# Screening of crystals of space group I4/mmm for a set mean nearest-neighbour distance

The aim is to find, among 15 crystals of space group I4/mmm, one with a mean nearest-neighbour distance of 2.091 Å, within 0.030 Å. Candidates are calculated one at a time with r2SCAN in the unnamed code.

Below, the known mean atomic mass is given for each candidate.

| candidate | mean atomic mass (u) |
|---|---|
| WSi2 | 80.0 |
| Sc2CuO4 | 31.1 |
| Sr3V2O7 | 39.7 |
| AgAu2 | 167.3 |
| In | 114.8 |
| AlCuPd2 | 75.8 |
| Al4CuW | 59.2 |
| Au2Pd | 166.8 |
| Y2CuO4 | 43.6 |
| NbNi2Si2 | 53.3 |
| TiAl4Cu | 36.6 |
| Nb2Mo | 93.9 |
| La2CuO4 | 57.9 |
| Ca2CuCl2O2 | 35.2 |
| Hf2Mo | 151.0 |

Guiding the choice here is a trend from earlier results for crystals of space group I4/mmm, in which a higher mean atomic mass mostly comes with a larger mean nearest-neighbour distance. The first candidate is Sc2CuO4, with a mean nearest-neighbour distance of 2.002 Å. Y2CuO4 follows, as its mean atomic mass of 43.6 u is higher and the last result was too low. The result is 2.103 Å. This is within the tolerance of the target, so this crystal is the one sought.